# BaS2 (C2/c): reaching a target formation energy by varying the share of S replaced by Se

Search for BaS2 (C2/c): at what share of S replaced by Se is the formation energy equal to -1.4683 eV/atom, within 0.0040 eV/atom? Each run is a PBEsol calculation in VASP. Runs are available only at 0, 25, 50, 75 and 100 %.

Run 1 at 75 % gives -1.4210 eV/atom. That is too high. One run does not show which way to go. A second run is made at 25 %. It gives -1.4657 eV/atom. That is close enough to -1.4683 eV/atom. Search done after two runs.